## Finding the biaxial strain in the (10-10) plane that gives MgCdS2 (R3m) a chosen in-plane stress

At what biaxial strain in the (10-10) plane does MgCdS2 (R3m) reach an in-plane stress of -1.9 GPa, to within 0.2 GPa? Calculations with PBE in SIESTA answer this. The set of possible runs is fixed: -3, -1.5, +1.5 and +3 %.

We start at +3 %, which gives 2.3 GPa. The value so far is too high. Since more stretching needs more tensile stress, the next run moves to -1.5 %, which gives -1.1 GPa. The linear estimate based on the last two results is about -2.6 %, so the next run is at -3 %, the nearest available setting. It gives -2.3 GPa. Since -3 % and -1.5 % are next to each other among the settings and the target of -1.9 GPa lies between their results, there is nothing further to try. Neither is within the tolerance. The nearer result is -2.3 GPa, for -3 %, and a straight line between the two reaches the target at about -2.5 %.